I search 13 crystals of three elements for a longitudinal speed of sound of 5.283 km/s ± 0.100 km/s, calculating one candidate after another with SevenNet-0 in SevenNet. Each candidate's mean atomic mass is known in advance. The table gives it.

| candidate | mean atomic mass (u) |
|---|---|
| Ti6AlSn (P-6m2) | 54 |
| KInPt (half-Heusler) | 116 |
| Ca3GeAs (Pm-3m) | 54 |
| NbGa10Mo (R-3) | 74 |
| AlInO3 (R3) | 38 |
| Ge4Te3Se (Pm-3m) | 94 |
| Sn4Se3S5 (Cm) | 73 |
| Y3InP4 (Pm-3m) | 63 |
| Ti3Al3C5 (P6_3/mmc) | 26 |
| MnCoO3 (R-3) | 32 |
| ZrNiO3 (R-3) | 40 |
| Ti2AlCu (P3m1) | 47 |
| Hf3C2N (Immm) | 96 |

Guide for the choice: in earlier results for crystals of three elements, crystals with a higher mean atomic mass have mostly had a lower longitudinal speed of sound.

My first run is for KInPt. The longitudinal speed of sound is 3.075 km/s.

Below the target, so the next candidate should have a lower mean atomic mass. NbGa10Mo, at 74 u, gives 3.686 km/s.

Too low. I pick Ti2AlCu, with a lower mean atomic mass of 47 u, and get 5.246 km/s.

It matches the target of 5.283 km/s, and I stop after three runs.